# Adjustment of biaxial strain in the (001) plane to reach a chosen strain normal to the plane for ZnCdCu4Sn2S8 (P-42m)

This section determines the biaxial strain in the (001) plane at which the strain normal to the plane of ZnCdCu4Sn2S8 (P-42m) reaches 1.337 %, within 0.100 %. The answer is obtained from PET-MAD-S 1.6 calculations in UPET. The available runs are restricted to the settings -1, -0.5, +0.5 and +1 %.

Starting at +1 %, the calculation returns -1.269 %. The last value was too low. Because a crystal that is stretched in a plane usually gets thinner across it, the search continued at +0.5 %, where the value is -0.600 %. A straight line through the last two runs reaches the target at about -0.95 %. The nearest available setting is -1 %, which gives 1.369 %. This lies within the tolerance, and the search is complete after three runs.